We want to find the biaxial strain in the (100) plane at which TaVMoO8 (Cm) has a volume per atom of 13.214 Å³, to within 0.040 Å³. The calculations are done with PET-OMat-S in UPET. The runs can only be carried out at the following settings: -4.5, -3, -1.5 and 0 %.

We begin with 0 %, which yields 13.754 Å³. Known from physics: stretching a crystal usually gives it more volume. With the current value too high, the search moves to -1.5 % and obtains 13.481 Å³. A straight line through the two latest points gives about -3.0 %. We run the nearest available setting, -3 %, and get 13.227 Å³. The result is within the tolerance, which completes the search. In total we made three runs.